At which biaxial strain in the (0001) plane does the maximum zone-centre phonon frequency without LO shift of Al2AsP (P3m1) reach 388 cm⁻¹, within 1 cm⁻¹? This is answered by calculations with GFN1-xTB in tblite. The possible settings for a run are limited to 0, +1, +2 and +3 %, so the answer has to be found among these values.

Run 1 is made at +2 %. It gives 380 cm⁻¹.

The value lies below the target, and a single point does not tell the direction, so we try 0 % next and obtain 388 cm⁻¹.

The result lies close enough to the target of 388 cm⁻¹, and the search stops after two runs.